At which pressure does the density of ScBP2 (P-3m1) come to 3.30 g/cm³, within 0.01 g/cm³? Calculations with r2SCAN, run in the unnamed plane-wave code, are used to settle this. Calculations are limited to a fixed set of settings, namely 0, 2.5, 5 and 7.5 GPa.

The initial run is made at 0 GPa and returns 3.23 g/cm³. The value obtained so far is too low. Because pressure raises the density, the search moves to 2.5 GPa, which gives 3.30 g/cm³. The result is within the tolerance, so the workflow accepts it and stops the search.